Calculations with PET-OMAD-S in UPET are used to find the biaxial strain in its plane that gives ZrHfTiSe6 (single layer) a mean nearest-neighbour distance of 2.5894 Å, with a tolerance of 0.0010 Å. Runs are available at -2.4, -1.2, 0, +1.2 and +2.4 % and at no intermediate or further settings.

The first run, at 0 %, gives 2.5964 Å.

The result so far is too high. Since stretching a crystal usually moves its atoms apart, the next run used −1.2 %, which gave 2.5893 Å.

Since this is close enough to 2.5894 Å, the search is complete.

The interpolated setting that gives exactly 2.5894 Å is about −1.18 %.